### Selecting from crystals with the cubic perovskite structure by target net spin moment per atom

This brief searches 9 crystals with the cubic perovskite structure for a net spin moment per atom of 0.40 μB within 0.03 μB. Candidates are calculated one by one with r2SCAN+rVV10 in VASP. The table sets out the mean nearest-neighbour distance of every candidate, as known from earlier calculations.

```
candidate	mean nearest-neighbour distance (Å)
VAlO3	1.9414
LaFeTe3	2.8303
BaRuO3	2.1796
KNiF3	2.1589
KCoF3	2.1748
SrMnO3	2.0522
RuBiO3	2.1356
MnBiO3	2.0898
SrCrO3	2.0640
```

The choice is guided by earlier results for crystals with the cubic perovskite structure: where the mean nearest-neighbour distance is larger, the net spin moment per atom is mostly larger too. The search starts with MnBiO3, which gives 0.77 μB. The last result is too high, so a crystal with a smaller mean nearest-neighbour distance comes next: VAlO3, at 1.9414 Å. It gives 0.40 μB. VAlO3 meets the target with 0.40 μB, after two runs.